## The pressure required for a given product of resistivity and mean free path of CoPtO2 (R-3m)

The aim is to establish the pressure for which the product of resistivity and mean free path of CoPtO2 (R-3m) lies within 0.020 ×10⁻¹⁶ Ω m² of 22.251 ×10⁻¹⁶ Ω m². To this end, runs at several settings were made with r2SCAN in the unnamed plane-wave code. It should be understood that results can be obtained solely at 0, 1.5, 3 and 4.5 GPa.

At 0 GPa, the starting point, the result is 22.301 ×10⁻¹⁶ Ω m². The next run uses 3 GPa and gives 22.119 ×10⁻¹⁶ Ω m². It was chosen because the first run, at a setting at one end of the range, had given a value that was too high, which left only settings on one side. Drawing a straight line through the two most recent results, one expects the target at roughly 0.8 GPa. At 1.5 GPa, the nearest setting to this, the value is 22.209 ×10⁻¹⁶ Ω m². Although the target of 22.251 ×10⁻¹⁶ Ω m² is enclosed by the results for 0 GPa and 1.5 GPa, two neighbouring settings, both miss the tolerance. The best available setting is therefore 1.5 GPa, with 22.209 ×10⁻¹⁶ Ω m². By linear interpolation, the target would be reached at about 0.8 GPa.